The question is which biaxial strain in the (010) plane brings the mean nearest-neighbour distance of Fe7Pt (Cmmm) to 2.3609 Å, within 0.0040 Å. Calculations with PBEsol in VASP answer it. The set of possible settings is limited to -2, -1, 0, +1 and +2 %.

At 0 %, the first result is 2.4077 Å.

The value so far is too high. It is known that stretching a crystal usually moves its atoms apart. This points to -2 %. The run there gave 2.3632 Å. The result lies within the tolerance. No further runs are needed.